Task: find which of 9 crystals that contain iodine has a formation energy of −2.070 eV/atom, within 0.050 eV/atom. Formation energy is calculated one candidate at a time with BLYP+D3 in SIESTA.

For each candidate, the mean nearest-neighbour distance is available from earlier calculations. The values are as follows.

| candidate | mean nearest-neighbour distance (Å) |
|---|---|
| Ca2I3Br (P3m1) | 3.09 |
| Cs3SnPb2I9 (P-3m1) | 3.41 |
| Rb2Mg2I3Br3 (P-6m2) | 3.05 |
| K2Au2I3Cl3 (Fmm2) | 2.80 |
| Rb2Au2I3Cl3 (Fmm2) | 2.83 |
| Cs2Au2I3Cl3 (Fmm2) | 2.86 |
| Sr2I3Br (P3m1) | 3.25 |
| Cs3Sn2PbI9 (P-3m1) | 3.39 |
| CsRbMg2I3Br3 (P-6m2) | 3.06 |

The choice is guided by earlier results for crystals that contain iodine: where the mean nearest-neighbour distance is larger, the formation energy is mostly lower. The search starts with Ca2I3Br: formation energy is −2.289 eV/atom. To raise the value, CsRbMg2I3Br3 (mean nearest-neighbour distance 3.06 Å, so smaller) is tried: −2.057 eV/atom. The result lies within the tolerance, so the search stops at this crystal.